### The maximum atomic spin moment of crystals of space group Pm-3m: a screening

Among 12 crystals of space group Pm-3m, we look for one that reaches a maximum atomic spin moment of 0.655 μB, within 0.100 μB, calculating each candidate with PBE in VASP.

The following table collects the mean nearest-neighbour distance of the candidates, as earlier calculations give it.

```
candidate  mean nearest-neighbour distance (Å)
Mn3AlN                                    2.04
Fe14CoPd                                  2.46
CdCo3N                                    2.08
Gd3SnC                                    2.68
Mn3GaN                                    2.04
Mn3InN                                    2.10
La3MnBr3                                  3.04
ZnFe3C                                    2.04
Ni4N                                      2.02
GaFe3N                                    2.05
Co3InN                                    2.08
Mn4P                                      2.34
```

To choose among the candidates, the search uses what earlier results show for crystals of space group Pm-3m, namely that a larger mean nearest-neighbour distance mostly comes with a larger maximum atomic spin moment.

We begin with GaFe3N and obtain 1.816 μB. The result lies above the target. We therefore turn to Mn3AlN, whose mean nearest-neighbour distance of 2.04 Å is smaller, and obtain 0.997 μB. This is too high, so the next candidate has a smaller mean nearest-neighbour distance: Ni4N, with 2.02 Å. It gives 0.676 μB. That matches the target of 0.655 μB, and the search stops after three runs.